We want the biaxial strain in the (0001) plane at which MgZnHgTe3 (P3m1) has a mean nearest-neighbour distance of 2.746 Å. A deviation of up to 0.002 Å is acceptable. The calculations use MACE-MPA-0 in MACE 0.3.16. Only the settings -4.5, -3, -1.5 and 0 % are open to us.

At 0 %, the first run yields 2.769 Å. So far the value is too high. We know that stretching a crystal usually moves its atoms apart. The search therefore moves to -1.5 %. The result is 2.759 Å.

The last two runs define a straight line. That line hits the target at roughly -3.4 %. The run at -3 %, the nearest setting, gives 2.746 Å. The result is close enough to 2.746 Å. The search is complete after three runs.